The mean nearest-neighbour distance of Al2Ga3InSb6 (P31m) is to be brought to 2.661 Å, within 0.003 Å, by choosing the biaxial strain in the (0001) plane. MACE-MPA-0 calculations in MACE are used. Runs can be made at -2.4, -1.2, 0, +1.2 and +2.4 % only.

The search starts at 0 %. This gives 2.695 Å.

The result so far was too high. Since stretching a crystal usually moves its atoms apart, the next run used -2.4 %. It gave 2.662 Å. The result lies within the tolerance. No further runs were needed.